The question is which strain along [100] under uniaxial stress brings the band gap of Al5InSb6 (C222) to 0.985 eV, within 0.006 eV. It is answered by PBEsol calculations carried out with GPAW. Runs are available at 0, +1.2, +2.4 and +3.6 % and at no intermediate or further settings.

The first run, at 0 %, gives 1.054 eV.

With the first run at the edge of the range giving too high a value, the search could only move in one direction. +1.2 % was therefore used next and gave 1.035 eV.

A straight line through the last two runs reaches the target at about +4.4 %. The nearest available setting is +3.6 %, which gives 0.934 eV.

From the last two runs, a linear estimate gives roughly +2.4 %. The next run is therefore at +2.4 %, the nearest possible setting, and gives 0.989 eV.

This meets the target within the tolerance. The search stops here, with four runs made in total.

The following table gives every run described above, in the order performed.

\begin{tabular}{lr}
\hline
strain (\%) & band gap (eV) \\
\hline
0 & 1.054 \\
1.2 & 1.035 \\
3.6 & 0.934 \\
2.4 & 0.989 \\
\hline
\end{tabular}